Suppose we need an electron affinity of 3.85 eV, within 0.04 eV, and have 11 films that contain tellurium to choose from. Using PBE+D3(BJ) in GPAW, we calculate the electron affinity of one candidate after another. The structures used here come from an earlier relaxation with PBEsol, a different method.

Each candidate's band gap is known from earlier calculations and is shown below.

```
candidate	crystal structure	film	band gap (eV)
Zn2TeSe(10-10)	–	7 Å, Se at the surface	1.893
BiSb3Te5Se(010)	Cm	4.3 Å	1.247
Al2TeC(11-20)	R3m	12.7 Å	0.433
CdTe(10-10)	wurtzite	11.9 Å	1.293
Cd2Hg3Te4Se(100)	Imm2	9.1 Å	0.932
Zn3TeSe2(110)	–	12 Å, Te at the surface	1.442
MgZn2Te3(11-20)	P3m1	8.7 Å	2.066
HgTe(10-10)	P3_121	10.4 Å	0.416
LiInTe2(11-20)	P3m1	9.0 Å	1.135
Cd4TeSe3(10-10)	–	15 Å, Te at the surface	0.689
InAuTe2(11-20)	P3m1	9.1 Å	0.894
```

In earlier results for films that contain tellurium, the electron affinity mostly falls as the band gap rises, so a larger band gap points to a smaller electron affinity. This guides our choice.

The first candidate is InAuTe2(11-20), with an electron affinity of 4.16 eV. Too high. We pick a crystal with a larger band gap, CdTe(10-10) (1.293 eV), and get 3.95 eV. Draw a straight line through the last two results: it reaches the target at a band gap of about 1.483 eV. Among those left, Zn3TeSe2(110) with 1.442 eV is nearest. Its result is 3.59 eV. Here the search finds nothing. Going by the results and by the rule that guided the search, the band gap of the wanted crystal should lie between 1.293 eV and 1.442 eV. No untried candidate has a band gap in that range. Of all results, the one for CdTe(10-10) came closest, at 3.95 eV.